We seek the strain along [001] under uniaxial stress at which TiWO5 (Amm2) attains a mean nearest-neighbour distance of 1.9104 Å to within 0.0005 Å, determining it through PET-OMat-S calculations in UPET 0.3.1. Calculations are available only at 0, +1.5, +3 and +4.5 %, so the answer has to be drawn from these settings.

Starting at +3 %, one obtains 1.9174 Å. The result so far was too high, and since stretching a crystal usually moves its atoms apart, the next run used 0 %, which gave 1.9104 Å. As this result falls within the tolerance around the target of 1.9104 Å, the search stopped at this point.